The question was what pressure brings the band gap of CdCu2SiSe2S2 (Fmm2) to 1.28 eV, give or take 0.01 eV. I searched for the answer with mBEEF in VASP. I can't choose the setting freely. The runs can be done at 0, 0.5, 1 and 2 GPa and at no other values.

The first calculation was at 0 GPa. It came out at 1.22 eV.

The value from my first run was too low, and that run had used the last setting available in that direction. That left one side only, so I tried 0.5 GPa and got 1.25 eV.

A straight line through the last two runs reaches the target at about 1.00 GPa. The nearest setting I could use was 1 GPa, and it gave 1.28 eV.

This is close enough to 1.28 eV, and the search ended with that run.